Here is our question. Which of 11 films with (10-10) faces has a surface energy of 1.490 J/m², within 0.080 J/m²? We calculate the surface energy for one candidate at a time, using MACE-MPA-0 in MACE 0.3.16. Here is a table of the mean nearest-neighbour distance for all candidates. The values come from earlier calculations.

| candidate | crystal structure | film | mean nearest-neighbour distance (Å) |
|---|---|---|---|
| GaAg2(10-10) | P-62m | 20.3 Å | 2.75 |
| KMgSb(10-10) | P6_3mc | 4.2 Å | 2.89 |
| K2Ge2Pb2O7(10-10) | P-3 | 10.0 Å | 1.98 |
| Hf2CrN3(10-10) | P-3m1 | 5.5 Å | 2.02 |
| MgTe(10-10) | wurtzite | 11.9 Å | 2.76 |
| ZrHfC2(10-10) | R-3m | 4.7 Å | 2.14 |
| ZrV2N3(10-10) | P-3m1 | 10.4 Å | 2.00 |
| ThRh2(10-10) | P6_3/mmc | 8.1 Å | 2.72 |
| Sn3Se2S(10-10) | P-3m1 | 7.2 Å | 2.76 |
| Ge3C(10-10) | P6_3mc | 9.3 Å | 2.12 |
| PtBi2(10-10) | P31m | 17.3 Å | 2.78 |

Earlier results for films with (10-10) faces show a trend. Those with a larger mean nearest-neighbour distance mostly have a lower surface energy. We use this to guide our choice. We start with KMgSb(10-10). The calculation gives 0.431 J/m². The result is below what we want. We turn to GaAg2(10-10), which has a smaller mean nearest-neighbour distance of 2.75 Å. Its calculation gives 0.748 J/m². The target is higher than this. We move to a crystal with a smaller mean nearest-neighbour distance. That is ThRh2(10-10), at 2.72 Å. The result is 1.524 J/m². That is a match. The crystal meets the target of 1.490 J/m², and the search ends after three runs.